### Determination of the pressure that yields a prescribed mean nearest-neighbour distance in B2AsN (P-4m2)

The aim is a mean nearest-neighbour distance of 1.749 Å for B2AsN (P-4m2), with a tolerance of 0.001 Å. The required pressure is located by a series of LDA calculations in VASP 6.6.1. The settings considered here are restricted to 0, 2, 4 and 8 GPa.

An initial run is made at 2 GPa and results in 1.755 Å.
It is known that pressure usually brings the atoms closer together. With the current value too high, the calculation was therefore repeated at 8 GPa, which yielded 1.739 Å.
A straight line through the last two runs reaches the target at about 4.2 GPa. The nearest available setting, 4 GPa, gives 1.749 Å.
This lies within the tolerance, and the search was concluded after three runs.